This search looks for the thickness of a film with (100) faces that gives K2S3 (Cmc2_1) a minimum direct gap of 2.04 eV, within 0.03 eV. Each run is a calculation with r2SCAN in VASP 6.6.1. The calculations could be run only at 3.6, 7.2, 10.8 and 14.3 Å.

At 3.6 Å, the first calculation yields 2.32 eV.

The first run sat at one end of the range of settings, and its result came out too high. That leaves settings on one side only. The next run, at 7.2 Å, gives 2.03 eV. That is within the tolerance, so the search ends here.